The task is to find the pressure at which the lattice parameter a of CsPbBr2Cl (P4/mmm) reaches 5.887 Å, within 0.008 Å. We answer this with PBE calculations in Quantum ESPRESSO. You can pick from 0, 0.5, 1, 1.5 and 2 GPa, and no other settings are possible for the runs.

Starting at 2 GPa, we obtain 5.853 Å. The result so far is too low. Since pressure usually shortens the lattice parameters, the next run uses 1 GPa, which gives 5.929 Å. The linear estimate from the last two runs is about 1.55 GPa. At 1.5 GPa, the nearest available setting, we get 5.890 Å. That falls within the tolerance, so the search is finished.